# Finding the strain along [110] under uniaxial stress at which Si (diamond) has the desired uniaxial stress

To find the strain along [110] under uniaxial stress at which Si (diamond) has a uniaxial stress of −1.899 GPa (within 0.400 GPa), I ran PBEsol calculations in Quantum ESPRESSO 7.5. The set of possible settings is fixed: -2.4, -1.2, +1.2 and +2.4 %.

Starting at +2.4 %, the result is 3.607 GPa. So far the value is too high. The next setting follows from the fact that more stretching needs more tensile stress, which points to −1.2 %. Its result is −1.939 GPa. That is within the tolerance, so the search stops here. Between the calculated points, −1.899 GPa would be hit at about −1.17 %.